Selecting among films that contain yttrium by band gap

The goal is a band gap of 0.92 eV, within 0.04 eV, and the candidates are 9 films that contain yttrium. Calculations with PBEsol in VASP are done for one candidate at a time.

The following table gives the mean nearest-neighbour distance of the candidates, based on earlier calculations.

| candidate | crystal structure | film | mean nearest-neighbour distance (Å) |
|---|---|---|---|
| YCu(110) | CsCl type | 9.7 Å | 2.801 |
| Ac3Y2(110) | – | 10 Å, Y at the surface | 3.577 |
| Y2O3(0001) | P-3m1 | 5.9 Å | 2.265 |
| YN(110) | rock salt | 6.9 Å | 2.219 |
| Y2Al8O15(0001) | – | 11 Å, Y at the surface | 1.858 |
| YSc4N5(100) | C2/m | 9.3 Å | 2.091 |
| Y2ScInN4(11-20) | R-3m | 5.0 Å | 2.168 |
| LaYSi(100) | I4/mmm | 8.9 Å | 2.980 |
| Y5Mn5Al3Pb2(100) | – | 10 Å, Pb at the surface | 2.614 |

Among films that contain yttrium, a larger mean nearest-neighbour distance has mostly gone together with a smaller band gap in earlier results, and the search uses this to choose the next candidate.

First, LaYSi(100) is calculated, giving 0.00 eV. Since the value is too low, the next choice is Y5Mn5Al3Pb2(100), with a smaller mean nearest-neighbour distance of 2.614 Å. The result is 0.00 eV. The result is below the target. We therefore move to a crystal with a smaller mean nearest-neighbour distance, namely YN(110) (2.219 Å), which gives 0.95 eV. That value is close enough to 0.92 eV, so this crystal is the one sought, found after three runs.